### The ionisation energy of films with (010) faces and the search for a target value

Which of 9 films with (010) faces has an ionisation energy of 5.71 eV, within 0.08 eV? To answer this, candidates are calculated one after another with LDA in Quantum ESPRESSO.

The table below lists the mean nearest-neighbour distance of every candidate, taken from earlier calculations.

| candidate | crystal structure | film | mean nearest-neighbour distance (Å) |
|---|---|---|---|
| TiO2(010) | Pnma | 9.2 Å | 1.8055 |
| Ga3AlN4(010) | Cm | 4.7 Å | 1.8348 |
| Al2Ga3P5(010) | Cm | 7.7 Å | 2.3139 |
| LaYO3(010) | P2_1/m | 5.6 Å | 2.1865 |
| ZnCd2Te2S(010) | Imm2 | 4.3 Å | 2.5026 |
| LaYSc2O6(010) | Cm | 5.1 Å | 2.0214 |
| ScInN2(010) | Pmmn | 9.0 Å | 2.2117 |
| KNO3(010) | Pnma | 10.6 Å | 1.5284 |
| V2O5(010) | Pmmn | 11.6 Å | 1.6870 |

The choice was guided by earlier results for films with (010) faces, among which those with a larger mean nearest-neighbour distance mostly have a lower ionisation energy.

We start with LaYSc2O6(010), which gives an ionisation energy of 4.51 eV. Since the value is too low, the next candidate is V2O5(010), with a smaller mean nearest-neighbour distance of 1.6870 Å. Its result is 6.53 eV. A linear estimate from the last two results points to a mean nearest-neighbour distance of about 1.8227 Å. The closest remaining candidate is Ga3AlN4(010), with 1.8348 Å, which gives 5.77 eV. The result matches the target of 5.71 eV within the tolerance, so this crystal is the one sought.